At which pressure does the volume per atom of TaSbO5 (I4mm) reach 15.3 Å³, within 0.1 Å³? You answer this with PET-MAD-S 1.6 calculations in UPET 0.3.1. For this task, you pick your runs from 0, 5, 10 and 20 GPa and from nothing else.

Run one uses 5 GPa and returns 17.6 Å³.
So far the result is too high. We know that pressure lowers the volume per atom. This tells us which side to search, and the next run uses 10 GPa, which gives 16.9 Å³.
A straight line through the last two runs reaches the target at about 21.4 GPa. The nearest available setting is 20 GPa, which gives 15.4 Å³.
With this result the search is complete.